### Picking a crystal by its minimum direct gap from among crystals of space group Cm

I had 12 crystals of space group Cm and wanted one with a minimum direct gap of 1.3 eV, give or take 0.1 eV. Using r2SCAN in GPAW, I calculated the minimum direct gap for one candidate after another.

Here is the formation energy of each candidate, as found in earlier calculations.

```
candidate    formation energy (eV/atom)
Cd6HgTe6Se                       -0.537
Cd3SeS2                          -0.795
Ge2PbTe2Se                       -0.228
ZrHfTi2O8                        -3.484
Ge2Bi2Te5                        -0.099
AlGaIn4Sb6                       -0.241
In5AsP4                          -0.387
Sc2GeSnO7                        -2.690
Al5AsP4                          -0.728
CaMgMo2N6                        -0.624
Al8In2Sb5P5                      -0.407
Ge3Sn2Se4S                       -0.247
```

Earlier results offer a useful hint for crystals of space group Cm. Those with a higher formation energy mostly have a smaller minimum direct gap, so I chose with that in mind. First up is ZrHfTi2O8, with a minimum direct gap of 3.4 eV. That is too high, so next comes a crystal with a higher formation energy: Sc2GeSnO7, with -2.690 eV/atom. It gives 4.4 eV. That step with Sc2GeSnO7 took me further from the target, which shows that the formation energy is not everything. The search goes on. Since the value is too high, I chose Ge2PbTe2Se, with a formation energy of -0.228 eV/atom, which is higher. The result is 0.8 eV. Drawing a straight line through the last two results, I expect the target near a formation energy of -0.570 eV/atom. The closest candidate left is Cd6HgTe6Se, at -0.537 eV/atom, which gives 0.8 eV. The result is below the target, so I picked Cd3SeS2, whose formation energy is lower at -0.795 eV/atom. It gives 1.3 eV. With this, the search is over: this crystal is the one I was after.